The task was to identify, among 12 films with (11-20) faces, a crystal with an electron affinity of 3.2 eV ± 0.1 eV. I calculated candidates one by one using PBEsol in GPAW.

For each candidate, the band gap from earlier calculations is as follows.

```json
[
  {"candidate": "Cd2AsCl(11-20)", "crystal structure": "R3m", "film": "8.8 Å", "band gap (eV)": 0.9},
  {"candidate": "CsRbH2(11-20)", "crystal structure": "R-3m", "film": "10.7 Å", "band gap (eV)": 1.9},
  {"candidate": "InAs(11-20)", "crystal structure": "wurtzite", "film": "12.9 Å", "band gap (eV)": 0.7},
  {"candidate": "CdPbTe2(11-20)", "crystal structure": "R-3m", "film": "8.8 Å", "band gap (eV)": 0.5},
  {"candidate": "GaCuTeS(11-20)", "crystal structure": "R3m", "film": "6.0 Å", "band gap (eV)": 0.3},
  {"candidate": "InAlSb2(11-20)", "crystal structure": "R3m", "film": "9.0 Å", "band gap (eV)": 0.7},
  {"candidate": "Ga2In2AsPN2(11-20)", "crystal structure": "–", "film": "7 Å, P at the surface", "band gap (eV)": 0.2},
  {"candidate": "GaInBiAs(11-20)", "crystal structure": "R3m", "film": "8.8 Å", "band gap (eV)": 0.6},
  {"candidate": "Zn3TeSeS(11-20)", "crystal structure": "P3m1", "film": "8.1 Å", "band gap (eV)": 1.9},
  {"candidate": "SiGeSn(11-20)", "crystal structure": "P3m1", "film": "8.3 Å, H-capped", "band gap (eV)": 1.0},
  {"candidate": "SrMg2Bi2(11-20)", "crystal structure": "P-3m1", "film": "4.8 Å", "band gap (eV)": 1.3},
  {"candidate": "B3AsP2(11-20)", "crystal structure": "P3m1", "film": "6.5 Å", "band gap (eV)": 0.5}
]
```

Earlier results for films with (11-20) faces show that those with a larger band gap mostly have a smaller electron affinity. I use this to guide the choice.

I started with SiGeSn(11-20) and obtained 3.5 eV. Since the value exceeds the target, I took SrMg2Bi2(11-20), whose band gap is larger at 1.3 eV. The result was 3.2 eV. This is the crystal the search was meant to find, and no further candidates need checking.